Screening of crystals that contain phosphorus for a chosen value of the minimum direct gap

This search targets a minimum direct gap of 3.619 eV (within 0.100 eV) among 14 crystals that contain phosphorus. I calculate candidates one by one with PBE+D3(BJ) in GPAW 26.7.0.

I start from the formation energy values of the candidates, known from earlier calculations and collected in the following table.

| candidate | formation energy (eV/atom) |
|---|---|
| Mg2PI (R3m) | -0.697 |
| TiCu2P2Cl2 (Fmm2) | -0.401 |
| AsPI4N2 (Cm) | -0.055 |
| CaMgPI (R3m) | -1.273 |
| Al2AsPO8 (P222) | -1.905 |
| SnPBr (P3m1) | -0.267 |
| Ga3AsP2 (P3m1) | -0.354 |
| CuPS2 (Pnma) | -0.191 |
| Al2SbPO8 (P222) | -1.876 |
| InCuP2Se6 (P-31c) | -0.190 |
| BPS4 (I222) | -0.378 |
| Mg2PCl (R3m) | -0.870 |
| AlGa2P3 (P3m1) | -0.456 |
| Au2PH2Cl (Pm) | 0.082 |

For crystals that contain phosphorus, earlier results indicate that the minimum direct gap is mostly smaller where the formation energy is higher. This guides my choice.

AsPI4N2 is calculated first and gives 1.329 eV.

The value lies below the target, so I select CaMgPI, with a lower formation energy of -1.273 eV/atom. I find 2.369 eV.

With the result below the target, I move to Al2AsPO8, whose formation energy of -1.905 eV/atom is lower. The calculation gives 3.642 eV.

This crystal matches the target of 3.619 eV within the tolerance, so it is the one I was looking for. The search took three runs.